Finding the pressure that gives Sr2TiO4 (I4/mmm) the wanted lattice parameter a

Here's the question: at which pressure does the lattice parameter a of Sr2TiO4 (I4/mmm) reach 3.825 Å, to within 0.003 Å? We answer it with PBEsol calculations in VASP. Here the choice is fixed in advance: a run is possible at 0, 2, 4, 6 and 8 GPa and at no other setting.

The first run, at 0 GPa, gives 3.876 Å. With the value too high, and given that pressure usually shortens the lattice parameters, the next setting to try is 2 GPa. It gives 3.858 Å. If the change were linear, the target would be at about 5.7 GPa. Nearest to that is 6 GPa, and the run there gives 3.825 Å. That is within the tolerance, so we stop.